At which biaxial strain in the (001) plane does the density of NbW2Mo (Pmmm) reach 14.160 g/cm³, within 0.010 g/cm³? I answer this question with PBE calculations in GPAW 26.7.0. I can only run the calculation at the following settings: -1.5, -1, -0.5 and 0 %.

I start with a run at 0 % and obtain 14.084 g/cm³. My result is too low at this point. Since stretching a crystal usually lowers its density, the next setting should be −1 %. It gives 14.239 g/cm³.

Fitting a straight line through the two latest runs, I estimate −0.49 %. At −0.5 %, the closest setting available, the value is 14.159 g/cm³. That meets the tolerance, and the search is complete.